## Biaxial strain in the (001) plane and the minimum direct gap of Mg5ZnO6 (C2/m)

This search looked for the biaxial strain in the (001) plane that brought the minimum direct gap of Mg5ZnO6 (C2/m) to 3.4 eV, within 0.1 eV, using AM05 calculations in SIESTA 5.4.2. The crystal structures had been relaxed with PBE before these calculations. Runs were possible only at -1, 0, +1 and +2 %.

The first run, at 0 %, gave 3.7 eV. Since the result was too high and a single run did not show the direction, +1 % was tried next. The value there was 3.6 eV. The last step went the right way but not far enough, so the next run was at +2 %, further on. It gave 3.4 eV. The result matched the target of 3.4 eV within the tolerance, and no further runs were made.